Among 9 crystals of two elements, a crystal with a maximum zone-centre phonon frequency without LO shift of 646.0 cm⁻¹, within 20.0 cm⁻¹, was sought. Candidates were calculated one after another with vdW-DF-cx in SIESTA. Before the search, the bulk modulus of each candidate was known from earlier calculations. The values were these.

| candidate | structure | bulk modulus (GPa) |
|---|---|---|
| GaSb | zinc blende | 49 |
| NiSi2 | fluorite | 145 |
| VGa | P4/mmm | 158 |
| NbMo2 | Fmmm | 249 |
| GaN | wurtzite | 185 |
| HfO2 | P4_2/nmc | 220 |
| HfTe2 | CdI2 type | 36 |
| InP | wurtzite | 63 |
| NaF | rock salt | 41 |

Since earlier results for crystals of two elements had mostly paired a higher bulk modulus with a higher maximum zone-centre phonon frequency without LO shift, this relation was used to pick the next candidate.

First, InP was calculated, giving 323.8 cm⁻¹. This was too low, so a crystal with a higher bulk modulus came next: GaN, with 185 GPa. It gave 659.8 cm⁻¹. This crystal met the tolerance, and the search stopped after two runs.